The elastic constant C13 of crystals of four elements and the choice of a candidate

Here the task is to find, among 10 crystals of four elements, a crystal with an elastic constant C13 of 92.68 GPa, within 3.00 GPa. The elastic constant C13 is calculated in MACE 0.3.16 with MACE-MPA-0, candidate by candidate. The volume per atom of every candidate is known from previous calculations and is collected in the following table.

| candidate | volume per atom (Å³) |
|---|---|
| Al2In3As2P3 (R3m) | 25.19 |
| BaHf2SnO6 (P4/mmm) | 14.57 |
| Li2MnCoP2 (P-4m2) | 13.41 |
| MgZr2N3Cl (P4/mmm) | 13.89 |
| Be2GeSnAs4 (I-4) | 21.47 |
| GaCuSn2O6 (R3) | 11.76 |
| Y2MnCoO6 (P-6m2) | 12.90 |
| YAl2InO6 (P-3m1) | 11.68 |
| ZnAg2SnS4 (I-42m) | 23.63 |
| Mg4SiSnO8 (P3m1) | 11.75 |

Among crystals of four elements, a larger volume per atom has mostly gone together with a lower elastic constant C13 in earlier results, and the choice of candidates follows this trend. The search starts with YAl2InO6, which gives 137.47 GPa. The value exceeds the target, so the search moves to a larger volume per atom, taking Be2GeSnAs4 (21.47 Å³). Its result is 49.23 GPa. The result is too low. The next candidate therefore has a smaller volume per atom: BaHf2SnO6, at 14.57 Å³, which gives 95.30 GPa. It is thus the crystal that was looked for.